At which strain along [0001] under uniaxial stress does the minimum direct gap of Ga3AlN4 (P3m1) come to 2.25 eV, within 0.01 eV? I settle this with WC calculations in ABINIT. For the structures, I used those obtained earlier by relaxation with PBEsol. I can run the calculations only at the following settings: -1.6, -0.8, 0, +0.8 and +1.6 %.

The first run, at 0 %, gives 2.32 eV. This is too high. With only one run, I cannot tell which way to go, so I try +1.6 % next. It gives 2.17 eV. From a straight line through the last two results, I expect the target near +0.75 %. At +0.8 %, the nearest setting I can use, the result is 2.25 eV. The result lies within the tolerance. I end the search after three runs.